# Searching films with (11-20) faces for a target surface energy

Which of 14 films with (11-20) faces has a surface energy of 1.29 J/m², within 0.06 J/m²? We calculate surface energy for one candidate at a time, at the r2SCAN level with VASP 6.6.1. The table below lists the mean nearest-neighbour distance of each candidate, known from earlier calculations.

| candidate | crystal structure | film | mean nearest-neighbour distance (Å) |
|---|---|---|---|
| CaBe2As2(11-20) | P-3m1 | 7.7 Å | 2.37 |
| NbSi3C4(11-20) | R3m | 4.7 Å | 1.85 |
| ScBC(11-20) | P6_3/mmc | 7.3 Å | 1.90 |
| Cu2Ag(11-20) | P-3m1 | 5.4 Å | 2.48 |
| TiTaSi2(11-20) | R-3m | 7.1 Å | 2.50 |
| Al3InBAs5(11-20) | R3m | 5.9 Å | 2.32 |
| HfSe(11-20) | WC type | 7.0 Å | 2.63 |
| GaInP2(11-20) | P3m1 | 6.0 Å | 2.38 |
| In4CdP4Se(11-20) | R3m | 6.3 Å | 2.53 |
| LaLuO3(11-20) | P3m1 | 5.6 Å | 2.18 |
| TaAlSiC(11-20) | R3m | 6.1 Å | 2.11 |
| GaP(11-20) | wurtzite | 3.8 Å | 2.28 |
| InAlN2(11-20) | R3m | 8.3 Å | 1.91 |
| Hg2TeSe(11-20) | R3m | 9.1 Å | 2.66 |

For films with (11-20) faces, earlier results show that a larger mean nearest-neighbour distance mostly goes with a lower surface energy. This trend guides the choice of the next candidate. We begin with TaAlSiC(11-20), obtaining 1.88 J/m². Next is Al3InBAs5(11-20), whose mean nearest-neighbour distance of 2.32 Å is larger. Its result is 0.59 J/m². A straight line through the last two results puts the target at a mean nearest-neighbour distance of about 2.21 Å. Closest among those left is LaLuO3(11-20) (2.18 Å), which gives 1.32 J/m². The result matches the target of 1.29 J/m², so this crystal is the one sought.